# Biaxial strain in the (100) plane as a route to a target in-plane stress in Hf4TiC5 (Immm)

Calculations with PBEsol in Quantum ESPRESSO are used to find at which biaxial strain in the (100) plane the in-plane stress of Hf4TiC5 (Immm) comes to -4.531 GPa, within 0.900 GPa. Runs could be performed at -1.6, -0.8, +0.8 and +1.6 % and at no other settings.

A first calculation at +0.8 % gives 4.432 GPa. Here the value was too high, and more stretching needs more tensile stress. The next setting chosen on that basis was -1.6 %, giving -9.725 GPa. By a linear estimate from the last two runs, the target lies at about -0.72 %. At -0.8 %, the nearest setting available, the value is -4.729 GPa. The result falls within the tolerance, which concluded the search.